The goal is a band gap of 0.99 eV for Cs2AgSbCl6 (Fm-3m), with a tolerance of 0.02 eV. We vary the pressure and calculate each case with PBE in CP2K 2026.2. Only a fixed set of settings can be run: 0, 2, 4 and 6 GPa.

Our first run is at 0 GPa. It yields 1.33 eV.

The first setting tried was the outermost one available. The value it produced was too high. Only one direction is left open. The next run uses 4 GPa and returns 1.09 eV.

A linear estimate from the last two runs puts the target at about 5.7 GPa. The closest setting we can use is 6 GPa, and it gives 1.00 eV.

This meets the target of 0.99 eV within the tolerance. The search took three runs.